Among 11 crystals that contain gallium, we seek one whose formation energy is −0.493 eV/atom, within 0.050 eV/atom. Calculations with PBE in VASP 6.6.1 check the candidates one at a time. Earlier calculations supply one number per candidate: its volume per atom. The table gives these numbers.

```
candidate   structure  volume per atom (Å³)
Sc6Ga2InN9      P-31m                  11.3
AlGa3Bi4        P-43m                  33.5
NaAlGaAgO4      P-3m1                  12.0
Ho2Ga9Ni3        Cmcm                  16.1
Ga8SbAsP6          Cm                  22.2
Lu3Ga8Co3        Immm                  16.8
CaGa9Ni      P6_3/mmc                  18.4
GaAlSb2          C2/m                  23.9
RbGaCuN2        P-4m2                  18.0
HfZn5GaCo6      P-6m2                  13.4
Ca7Mn4Ga13         Pm                  21.4
```

A rule of thumb guides the next pick. In earlier results for crystals that contain gallium, those with a larger volume per atom mostly have a higher formation energy.

NaAlGaAgO4 comes first. It gives −1.736 eV/atom. Too low. GaAlSb2 has a larger volume per atom, namely 23.9 Å³, so it comes next. It gives 0.039 eV/atom. Fitting a straight line to the last two results gives a volume per atom of about 20.3 Å³. So Ca7Mn4Ga13 is next, at 21.4 Å³. Its result is −0.259 eV/atom. A linear estimate puts the ideal volume per atom at about 19.4 Å³. Among those left, CaGa9Ni is nearest with 18.4 Å³. It gives −0.236 eV/atom. CaGa9Ni breaks the rule of thumb. Its result is further from the target. Other things besides the volume per atom matter. The search continues. To bring the value down, we need a smaller volume per atom. Ho2Ga9Ni3 has 16.1 Å³ and gives −0.489 eV/atom. This crystal is the one that was sought, and the search stops.